Among 13 crystals that contain hafnium, one was sought whose band gap came to 3.4 eV, to within 0.2 eV. The candidates were calculated one by one with PW91, using VASP 6.6.1. The crystal structures had been relaxed beforehand with PBEsol. Already known for all candidates was the mean atomic mass, as shown in the following table.

```json
[
  {"candidate": "BaHfAl2O6", "structure": "R32", "mean atomic mass (u)": 46.58},
  {"candidate": "Y2HfSiO7", "structure": "Cm", "mean atomic mass (u)": 45.13},
  {"candidate": "HfSiO4", "structure": "P2", "mean atomic mass (u)": 45.10},
  {"candidate": "ZrHfCN", "structure": "R3m", "mean atomic mass (u)": 73.93},
  {"candidate": "Sr2HfPbO6", "structure": "P4/mmm", "mean atomic mass (u)": 65.69},
  {"candidate": "HfMo2N3", "structure": "C2/m", "mean atomic mass (u)": 68.74},
  {"candidate": "HfTiO4", "structure": "C2/m", "mean atomic mass (u)": 48.39},
  {"candidate": "Zr3HfO8", "structure": "R-3m", "mean atomic mass (u)": 48.35},
  {"candidate": "HfTiSi2", "structure": "Pmn2_1", "mean atomic mass (u)": 70.63},
  {"candidate": "ZrHfCr2C2N2", "structure": "P3m1", "mean atomic mass (u)": 53.22},
  {"candidate": "ZrHf3O8", "structure": "Amm2", "mean atomic mass (u)": 62.89},
  {"candidate": "Y2HfTiO7", "structure": "Cm", "mean atomic mass (u)": 46.92},
  {"candidate": "SrHf2PbSe6", "structure": "Amm2", "mean atomic mass (u)": 112.56}
]
```

Among crystals that contain hafnium, a higher mean atomic mass had mostly gone with a smaller band gap in earlier results. The choice of candidates followed this trend.

The first candidate was HfMo2N3, whose band gap came out at 0.0 eV. The result fell short of the target, and a candidate with a lower mean atomic mass was chosen, Y2HfSiO7 at 45.13 u. This gave 4.8 eV. By a linear estimate through the last two results, the target lay at a mean atomic mass of about 52.02 u. Of those not yet calculated, ZrHfCr2C2N2, at 53.22 u, came closest. It gave 0.0 eV. A linear estimate from the last two results placed the target near a mean atomic mass of 47.49 u. The closest remaining candidate was Y2HfTiO7, with 46.92 u, which gave 4.2 eV. A straight line through the two most recent results met the target at a mean atomic mass of about 48.12 u. Since Zr3HfO8 came nearest with 48.35 u, it was taken next and gave 3.4 eV. With this, the crystal in question had been found, and the search concluded.